Our target is a Fermi velocity of 2.754 ×10⁵ m/s for GaCo (CsCl type), within 0.010 ×10⁵ m/s. We vary the pressure and calculate each setting with r2SCAN in GPAW 26.7.0. The answer has to come from a fixed set of settings, because runs are possible only at 0, 5, 10, 15 and 20 GPa.

At 0 GPa, our first run yields 2.640 ×10⁵ m/s. Our first choice is the setting at one end of the range, and the result is too low. Only one side is left to search. We continue with 10 GPa, which gives 2.788 ×10⁵ m/s. The results at 0 GPa and 10 GPa enclose the target. A run at 5 GPa, between them, gives 2.716 ×10⁵ m/s. We find no setting within the tolerance. The results for 5 GPa and 10 GPa enclose the target, 2.754 ×10⁵ m/s, and 10 GPa lies closest at 2.788 ×10⁵ m/s. Drawing a straight line between the two, we estimate the target at about 7.6 GPa.